Calculations with MACE-MPA-0+D3(BJ) in MACE are used to find at which strain along [1-100] under uniaxial stress the mean nearest-neighbour distance of ZrHfS4 (P-3m1) comes to 2.5481 Å, within 0.0020 Å. Only the settings -4.5, -3, -1.5 and 0 % can be used.

First run: -4.5 %, giving 2.5167 Å. So far the value is too low. We know that stretching a crystal usually moves its atoms apart. The search therefore moves to -3 % and obtains 2.5264 Å. A straight line through the last two runs reaches the target at about +0.4 %. The nearest available setting is 0 %. It gives 2.5486 Å. The value 2.5486 Å at 0 % meets the target of 2.5481 Å. This took three runs.

The full list of runs is given below, in run order.

| strain (%) | mean nearest-neighbour distance (Å) |
|---|---|
| -4.5 | 2.5167 |
| -3 | 2.5264 |
| 0 | 2.5486 |